This section identifies which of 16 single layers has an in-plane Young's modulus of 166.69 N/m, within 4.00 N/m. We calculated candidates one by one with PBE in CP2K. The table below lists the mean nearest-neighbour distance of each candidate from earlier calculations.

| candidate | mean nearest-neighbour distance (Å) |
|---|---|
| ReTe2 | 2.72 |
| B3P2N | 1.60 |
| CdF2 | 2.29 |
| Ta2SiSe2 | 2.57 |
| W3Te2Se4 | 2.60 |
| CdCl2 | 2.68 |
| Sb2Te2Se | 3.02 |
| SnPbSe2 | 2.77 |
| TaTe2 | 2.82 |
| GaClO | 2.32 |
| SnC | 2.08 |
| CdBr2 | 2.84 |
| BiClO | 2.61 |
| AlBP2 | 1.97 |
| W2Se3S | 2.48 |
| GeSb2Te4 | 3.01 |

The choice of candidates followed a trend from earlier results for single layers. In these, the in-plane Young's modulus mostly falls as the mean nearest-neighbour distance rises.

The first calculation, for CdF2, gives 36.97 N/m.

To raise the result, we chose B3P2N, whose mean nearest-neighbour distance is smaller (1.60 Å). This gives 164.26 N/m.

It is therefore the crystal we were looking for. The search took two runs.